A value of the biaxial strain in the (001) plane is looked for at which the volume per atom of NiPtGe2 (Pmc2_1) lies within 0.010 Å³ of 15.102 Å³. The calculations are done in CP2K with PBE. The choice of settings is limited, since a run can be set up only at -2.4, -1.6, -0.8 and 0 %.

To begin with, a calculation is made at -0.8 %. It gives 15.287 Å³.

A value that is too high has been obtained. As stretching a crystal usually gives it more volume, the next run is made at -1.6 %. This run yields 15.189 Å³.

The next setting is found with a straight line through the last two runs, which meets the target at about -2.31 %. At -2.4 %, the nearest setting available, a value of 15.098 Å³ is obtained.

This is within the tolerance, so the search is complete.

The table below summarises the runs described above, listed in the order in which they were performed.

```
strain (%)	volume per atom (Å³)
-0.8	15.287
-1.6	15.189
-2.4	15.098
```